At which biaxial strain in the (001) plane does the strain normal to the plane of Lu2CdS4 (spinel) come to 0.9 %, within 0.2 %? This question is answered here with r2SCAN calculations in VASP. Only the settings -1.6, -0.8, +0.8 and +1.6 % were available for the runs.

Starting at +0.8 %, the calculation returns -1.1 %. It is known that a crystal that is stretched in a plane usually gets thinner across it. As the current value was too low, this pointed towards -1.6 %, and that run returned 2.0 %.

According to a straight line through the last two points, the target lies at about -0.75 %. The nearest setting that can be used is -0.8 %, which gives 1.0 %. As this falls within the allowed deviation from 0.9 %, the search stopped here, having taken three runs in total.